We are given 8 crystals of space group P4_32_12. We look for one whose minimum optical phonon frequency equals 32 cm⁻¹ to within 3 cm⁻¹. Each candidate is calculated separately with PBE in VASP.

For all candidates, the mean atomic mass is known in advance. The values are as follows.

| candidate | mean atomic mass (u) |
|---|---|
| GeO2 | 34.9 |
| Ge | 72.6 |
| TeSe2 | 95.2 |
| Si | 28.1 |
| TeS2 | 63.9 |
| SiO2 | 20.0 |
| TeO2 | 53.2 |
| CO2 | 14.7 |

We can use a trend found in earlier results for crystals of space group P4_32_12. In these crystals, the minimum optical phonon frequency is mostly lower where the mean atomic mass is higher. That guides our choice.

Step 1: calculate GeO2. The result is 67 cm⁻¹.

This is too high. So we choose a crystal with a higher mean atomic mass: TeS2, with 63.9 u. It gives 36 cm⁻¹.

A linear estimate from the last two results suggests a mean atomic mass of about 67.6 u. Among those left, Ge is nearest, at 72.6 u. Its result is 49 cm⁻¹.

The result for Ge moved away from the target. This goes against the rule of thumb. Clearly the mean atomic mass is not all that counts. We continue the search. We are above the target. We therefore move to a higher mean atomic mass. The candidate TeSe2 has 95.2 u and gives 33 cm⁻¹.

That is close enough to 32 cm⁻¹. This crystal is our answer.